This search looks among 8 crystals with the wurtzite structure for one with a minimum optical phonon frequency of 36 cm⁻¹, within 2 cm⁻¹. Candidates are calculated one by one with PBE+D3(BJ) in GPAW.

The candidates and their known mean atomic masses are listed below.

| candidate | mean atomic mass (u) |
|---|---|
| AlAs | 50.95 |
| AlN | 20.49 |
| HgS | 116.33 |
| MgTe | 75.95 |
| GaAs | 72.32 |
| CuCl | 49.50 |
| HgSe | 139.78 |
| HgTe | 164.09 |

We choose candidates using a trend in earlier results for crystals with the wurtzite structure. In these, the minimum optical phonon frequency is mostly lower when the mean atomic mass is higher.

The search begins with GaAs. Its minimum optical phonon frequency is 52 cm⁻¹.

This is too high, so the next candidate has a higher mean atomic mass: HgS, with 116.33 u. It gives 22 cm⁻¹.

Too low. A crystal with a lower mean atomic mass is next. MgTe has 75.95 u and gives 35 cm⁻¹.

This crystal meets the target. The search took three runs.